For TiNbMo2 (Imm2), we look for the strain along [100] under uniaxial stress that brings the density to 8.395 g/cm³, allowing a tolerance of 0.005 g/cm³. Each run is a calculation with PET-OMat-S in UPET. We should keep in mind that runs can only be made at the following settings: -1.6, -0.8, 0, +0.8 and +1.6 %.

Starting at 0 %, we find 8.372 g/cm³. The value so far is too low. Since stretching a crystal usually lowers its density, the next setting should lie on the side this indicates, and so we take −1.6 %, which gives 8.422 g/cm³. If we draw a straight line through the last two points, it meets the target near −0.74 %. We take −0.8 %, the closest setting we have, and obtain 8.398 g/cm³. The result is close enough to the target of 8.395 g/cm³, and no further runs are needed.